At which share of Sn replaced by Ge does the lattice parameter c of SnO2 (I4_1/amd) reach 9.627 Å, within 0.040 Å? You answer this with rigid-ion Morse calculations in LAMMPS. You can run the calculation only at 0, 25, 50, 75 and 100 %.

Run one uses 100 % and returns 9.223 Å.

Since the first run sits at an end of the available range and falls short of the target, the search continues on the one side that is left. The next run uses 50 % and gives 9.632 Å. The value is within the tolerance, and the search ends after two runs.